We searched 14 crystals that contain lead for one with an effective hole mass of 1.936 mₑ, within 0.100 mₑ, calculating the effective hole mass of each candidate in turn with PBEsol in GPAW. The geometries came from an earlier relaxation with r2SCAN. The band gap of each candidate was already known from earlier calculations and is listed below.

```
candidate	structure	band gap (eV)
RbPbBr3	Pnma	2.69
CsPbBr3	Pnma	2.76
Hf2SnPb3O9	Amm2	2.66
Si2GePbO8	P3m1	1.38
Ti2SnPb3O9	Cm	2.22
TlPbI3	cubic perovskite	1.27
PbCl2	Pnma	3.71
KPbBr3	Pnma	3.16
TaPb2BiO6	Pmm2	1.34
Pb6Te3SeS2	Cm	0.64
PbSb2S3O3	Cm	1.74
NaPbI3	cubic perovskite	1.32
LiPbBO4	I-4	1.48
BePb2SeS2	P3m1	0.55
```

For crystals that contain lead, earlier results had shown that the band gap and the effective hole mass mostly rose together, with a larger band gap giving a larger effective hole mass. We relied on this when choosing.

The first candidate was CsPbBr3, whose effective hole mass came out at 1.612 mₑ. The result was below the target, and we moved to a larger band gap with KPbBr3 (3.16 eV), which gave 1.939 mₑ. This crystal met the requirement, and no further candidates were checked.